The task is to determine at which share of N replaced by C the maximum gap near the Fermi level of TaNbAl2N4O2 (P1) comes to 1.25 eV within 0.05 eV. Each run is a PBE calculation in the unnamed code. We are restricted to the settings 0, 6.25, 12.5 and 25 %, and no other runs can be performed.

Starting at 0 %, we find 2.87 eV. The first run sat at the very edge of the available settings, and its value came out too high. That leaves only one direction in which to move, so the next run uses 6.25 %. The result is 1.42 eV. We are closer but not yet there, so we continue in the same direction to 12.5 %, where we find 1.35 eV. If the last two results are joined by a straight line, the target falls at about 21.4 %. We calculate at 25 %, the available setting nearest to it, and get 1.22 eV. Since this is close enough to the target of 1.25 eV, no further runs are needed.